Which of 11 films that contain cadmium has an electron affinity of 3.38 eV, within 0.06 eV? We calculate the electron affinity with LDA in VASP, one candidate at a time.

For each candidate, the band gap is already known from earlier calculations:

| candidate | crystal structure | film | band gap (eV) |
|---|---|---|---|
| MgZn2CdO4(11-20) | P3m1 | 4.9 Å | 1.592 |
| CdO(110) | zinc blende | 3.5 Å | 0.941 |
| ZnCdSb3I(010) | Cc | 10.0 Å | 0.313 |
| ZnCdHgS3(010) | Imm2 | 4.0 Å | 1.660 |
| MgCdTe2(11-20) | P3m1 | 4.5 Å | 2.554 |
| Zn4CdSe5(100) | I-4m2 | 6.0 Å | 1.599 |
| CdHgTeSe(11-20) | P3m1 | 4.4 Å | 1.726 |
| MgCd3O4(110) | – | 14 Å, Mg at the surface | 0.389 |
| ZnCdSe2(11-20) | R3m | 8.1 Å | 1.541 |
| ZnCdTeSe(11-20) | R3m | 12.7 Å | 1.020 |
| Zn2CdHg2Te5(010) | Cm | 4.4 Å | 1.726 |

To choose among the candidates, the search uses what earlier results show for films that contain cadmium, namely that a larger band gap mostly comes with a smaller electron affinity. For CdHgTeSe(11-20), the first candidate, the calculated electron affinity is 3.93 eV. This is too high, so the next candidate has a larger band gap: MgCdTe2(11-20), with 2.554 eV. It gives 3.42 eV. With this result, the search has found the crystal it needs.